This section follows a search for the biaxial strain in the (100) plane that gives TaMo (Cmmm) a Fermi velocity of 6.459 ×10⁵ m/s, within 0.020 ×10⁵ m/s, the Fermi velocity being calculated with PW91 in FLEUR. The crystal structures used here had been relaxed beforehand with PBE. Only the settings 0, +0.75, +1.5 and +2.25 % are open to calculation, which means that the value in question has to be located within this fixed set.

Starting at 0 %, one obtains 6.533 ×10⁵ m/s. The search began at an end of the available settings, where the result proved too high. With every remaining option on the opposite side, the natural next step was +0.75 %, and it produced 6.505 ×10⁵ m/s.

A linear estimate from the last two results places the target at about +1.98 %, so the next run is made at +2.25 %, the closest setting available, and gives 6.329 ×10⁵ m/s. Because the target lies between what +0.75 % and +2.25 % give, a run at the intermediate setting +1.5 % follows, with the result 6.427 ×10⁵ m/s. With +0.75 % and +1.5 % adjacent among the available settings and their results lying on opposite sides of 6.459 ×10⁵ m/s, no setting remains that could satisfy the tolerance. The nearest result, 6.427 ×10⁵ m/s, comes from +1.5 %. A linear estimate between the two suggests that the target would be met at about +1.19 %.